The goal is a substitution energy of 0.636 eV, within 0.100 eV, among 12 copper-doped crystals that contain silicon. Each candidate is calculated in turn, using MACE-MPA-0 in MACE. For each candidate, the change in volume per atom from earlier calculations is as follows.

| candidate | crystal structure | defect | change in volume (%) |
|---|---|---|---|
| ZnAg2SiS4 | Pc | Cu-doped, cell of 32 atoms | -0.4 |
| PdPtSi | half-Heusler | Cu-doped, cell of 24 atoms | -0.5 |
| Co3NiSi4 | R3 | Cu-doped, cell of 32 atoms | 0.5 |
| Co4Si3Ge | R3 | Cu-doped, cell of 32 atoms | 0.8 |
| CoNiSi4 | R-3m | Cu-doped, cell of 24 atoms | 1.4 |
| Co2NiSiGe | P-6m2 | Cu-doped, +1.5% biaxial strain in the (0001) plane, cell of 30 atoms | 0.5 |
| SiS2 | I-42d | Cu-doped, cell of 24 atoms | 3.1 |
| Mg2Si | antifluorite | Cu-doped, cell of 48 atoms | -1.1 |
| CoSi2 | fluorite | Cu-doped, cell of 24 atoms | 1.4 |
| Nb4NiSi | P4/mcc | Cu-doped, cell of 24 atoms | 0.4 |
| MgCdSiSnO6 | R3 | Cu-doped, cell of 40 atoms | 2.4 |
| SiC | P3m1 | Cu-doped, cell of 70 atoms | 0.4 |

The choice is guided by earlier results for copper-doped crystals that contain silicon: where the change in volume per atom is larger, the substitution energy is mostly higher as well. The first candidate is Cu-doped Nb4NiSi, with a substitution energy of 0.873 eV. With the result too high, we turn to Cu-doped ZnAg2SiS4, which has a smaller change in volume per atom (-0.4 %). Result: 0.966 eV. The rule of thumb fails for Cu-doped ZnAg2SiS4, whose result moved away from the target. Change in volume per atom is not everything, so we keep going. With the result too high, we turn to Cu-doped PdPtSi, which has a smaller change in volume per atom (-0.5 %). Result: 0.928 eV. Too high. Moving to a smaller change in volume per atom, we try Cu-doped Mg2Si (-1.1 %) and get 0.579 eV. Here the search ends, since this is the crystal that was looked for.